At which strain along [0001] under uniaxial stress does the transverse strain of In2SeS (R3m) come to 0.13 %, within 0.02 %? Calculations with PBE+D3(BJ) in VASP 6.6.1 answer this. You may choose from -1.5, -0.75, +0.75 and +1.5 %, and no other settings are possible.

A first calculation at -1.5 % yields 0.26 %.

So far the result is too high, and it is known that a crystal that is stretched in one direction usually shrinks across it. The search therefore continues with -0.75 % and obtains 0.13 %.

With this, the result is within the tolerance and we stop after two runs.